The question is at which biaxial strain in the (0001) plane the effective electron mass of MoS2 (P6_3/mmc) comes to 0.553 mₑ to within 0.004 mₑ. It is answered by calculations with GLLB-SC in GPAW. Before these calculations, all structures were relaxed with PBE+D3(BJ). The available settings are limited to -2, -1, 0 and +2 %, and each run uses one of these.

First setting: 0 %. Result: 0.591 mₑ. Too high. To learn which direction lowers it, the next run is at +2 %, which gives 0.603 mₑ. The step went the wrong way, so the next run is at -1 %, on the other side. It gives 0.553 mₑ. That lies within the tolerance, and no further runs are needed.

Each of the runs described is set out in the table that follows, in the order performed.

| strain (%) | electron mass (mₑ) |
|---|---|
| 0 | 0.591 |
| 2 | 0.603 |
| -1 | 0.553 |